We search 11 crystals of space group C2/m for a crystal whose density is 9.9 g/cm³ to within 0.2 g/cm³. Each candidate is calculated separately with PBEsol, using CP2K.

The following table lists the candidates together with their known mean atomic mass.

| candidate | mean atomic mass (u) |
|---|---|
| Ta6C5 | 104.16 |
| W2SiGeO8 | 49.70 |
| Cd2P2O7 | 36.25 |
| TaPb2BiO6 | 90.03 |
| TaNb3O8 | 48.97 |
| Al6Ni5Pd | 46.81 |
| Zr3HfSe8 | 90.33 |
| HfTi3Se8 | 79.49 |
| BaW2O6 | 66.78 |
| Nb3Mo5 | 94.81 |
| ZrTiO4 | 33.85 |

We can use a trend from earlier results for crystals of space group C2/m: those with a higher mean atomic mass mostly show a higher density. TaNb3O8 is the first candidate. Its result is 6.9 g/cm³. The result is too low. Going to a higher mean atomic mass leads us to HfTi3Se8 (mean atomic mass 79.49 u), with a result of 6.0 g/cm³. This goes against the rule: HfTi3Se8 is further from the target, not closer. The mean atomic mass evidently does not decide everything, and the search goes on. Since the result is below the target, the next candidate should have a higher mean atomic mass. We choose Ta6C5 (104.16 u), which gives 14.7 g/cm³. From a straight line through the two most recent results, the target corresponds to a mean atomic mass of about 90.55 u. The closest remaining crystal is Zr3HfSe8 (90.33 u), with a result of 7.0 g/cm³. A linear estimate from the last two results places the target near a mean atomic mass of 95.54 u. The nearest remaining candidate is Nb3Mo5 (94.81 u), which yields 9.7 g/cm³. This matches the target of 9.9 g/cm³ within the tolerance, so this crystal is the one we were looking for, found after five runs.